Among 12 crystals that contain calcium, the search looks for one with a refractive index of 1.92 (within 0.02). Each candidate is calculated separately with r2SCAN in the unnamed plane-wave code.

For each candidate, the band gap is already known from previous calculations. These values are listed below.

```
candidate,structure,band gap (eV)
Ca2MgS3,Cc,4.037
Sr3CaO4,Pm-3m,3.824
Ca2ZnN2,I4/mmm,1.009
Ba2SrCaO8,Immm,3.153
BaCaW2S8,I-4,1.465
Ca2Mg4Te3S3,C2/m,1.936
CaF2,P-62m,7.855
CaSe,P6_3/mmc,2.894
CaTiO3,R3c,3.223
CaPbO3,R-3,1.982
CaC2,C2/m,2.614
CaSe,zinc blende,3.697
```

Within crystals that contain calcium, previous results show an opposite trend between the two properties: as the band gap increases, the refractive index mostly decreases. The next candidate is chosen with this in mind.

The first candidate is CaSe (P6_3/mmc), and its refractive index comes out as 2.01. The last result is too high, so a crystal with a larger band gap is next: CaSe (zinc blende), whose band gap is 3.697 eV. It gives 1.91. It matches the target of 1.92, so the search ends here.